Among 12 crystals of space group I-4, we search for one with an effective hole mass of 1.738 mₑ within 0.090 mₑ. Candidates are computed one by one using PBEsol in VASP 6.6.1.

As a starting point, the table below gives the band gap of each candidate from earlier calculations.

```
candidate	band gap (eV)
AlAgSiSe4	1.833
ScNbS4	1.681
LiZnPO4	4.185
LaScTa2O8	3.777
AlInCdSe4	1.397
GeSnSe4	1.143
VBi2SbO8	2.184
LiZnPSe4	1.568
BaSrMo2O8	3.831
YV2InO8	1.993
ZnCuAgSiS4	1.110
Al2CdSe4	2.025
```

Among crystals of space group I-4, a larger band gap has mostly gone with a larger effective hole mass in earlier results. The choice of candidates follows this trend.

We begin with LiZnPSe4, obtaining 0.708 mₑ.

A larger band gap is needed, and Al2CdSe4 (2.025 eV) is calculated next, returning 0.394 mₑ.

This departure for Al2CdSe4 shows that band gap does not fully determine the outcome. We continue with the remaining candidates. Since the value is too low, LaScTa2O8 is tried next, having a larger band gap of 3.777 eV. It yields 1.730 mₑ.

This identifies the crystal sought, which concludes the search.